The search covers 12 boron interstitials. For each candidate, MACE 0.3.16 calculates the defect formation energy with MACE-MPA-0. The target is 1.47 eV, with a tolerance of 0.10 eV. Each candidate has a maximum shift of a host atom from earlier calculations. These values are collected in the following table.

| candidate | crystal structure | defect | max. shift of a host atom (Å) |
|---|---|---|---|
| TaNb3C4 | P-6m2 | B interstitial, cell of 33 atoms | 0.478 |
| Ni | fcc | B interstitial, cell of 28 atoms | 0.116 |
| CoNi3Si8 | Pmmm | B interstitial, cell of 25 atoms | 0.499 |
| BPO4 | I-4 | B interstitial, cell of 31 atoms | 1.521 |
| ZrHf3CN3 | Pmm2 | B interstitial, cell of 33 atoms | 1.451 |
| Re2N | P6_3/mmc | B interstitial, cell of 25 atoms | 0.117 |
| Sc2AlSi2 | P4/mbm | B interstitial, cell of 31 atoms | 0.106 |
| HfZn2 | cubic Laves | B interstitial, cell of 25 atoms | 0.608 |
| Au | fcc | B interstitial, cell of 28 atoms | 0.105 |
| TaNbN | P31m | B interstitial, cell of 28 atoms | 0.125 |
| LaPtBi | half-Heusler | B interstitial, cell of 25 atoms | 0.248 |
| HfNbC2 | P4/mmm | B interstitial, cell of 33 atoms | 0.441 |

In earlier results for boron interstitials, the maximum shift of a host atom and the defect formation energy mostly rise together. Candidates with a larger maximum shift of a host atom are therefore expected to have a higher defect formation energy. This guides the choice. The B interstitial in ZrHf3CN3 is calculated first. It gives 3.75 eV. This result is too high. The next candidate therefore has a smaller maximum shift of a host atom. It is the B interstitial in HfZn2, with a maximum shift of a host atom of 0.608 Å. Its result is 1.54 eV. Its result matches the target of 1.47 eV within the tolerance. This crystal is the one sought.